Finding the pressure that gives CdSnO2 (P4/nmm) a set volume per atom

Goal: a volume per atom of 15.6 Å³ ± 0.1 Å³ for CdSnO2 (P4/nmm), by varying the pressure. Calculations: PBE+D3(BJ), VASP. Only the settings 0, 0.5, 1 and 1.5 GPa are available for runs.

First, at 0.5 GPa, the result is 16.0 Å³. Value too high. Since pressure lowers the volume per atom, next: 1 GPa, giving 15.8 Å³. A straight line through the last two runs reaches the target near 1.50 GPa. The nearest available setting, 1.5 GPa, gives 15.6 Å³. This matches 15.6 Å³ within the tolerance. The search ends after three runs.